We searched for the strain along [100] under uniaxial stress that brought the mean nearest-neighbour distance of Li5AgSO2 (P4/mmm) to 2.0507 Å, within 0.0004 Å, using optB88-vdW calculations in SIESTA. Runs were limited to -1.5, -0.75, 0, +0.75 and +1.5 %, and the answer was sought among these settings only.

At 0 %, the first calculation gave 2.0490 Å. Because stretching a crystal usually moves its atoms apart, a value that was too low pointed towards +1.5 %. The run at +1.5 % gave 2.0509 Å. This met the requirement, and no further runs were made. From interpolation between the runs, the setting for exactly 2.0507 Å was estimated at about +1.342 %.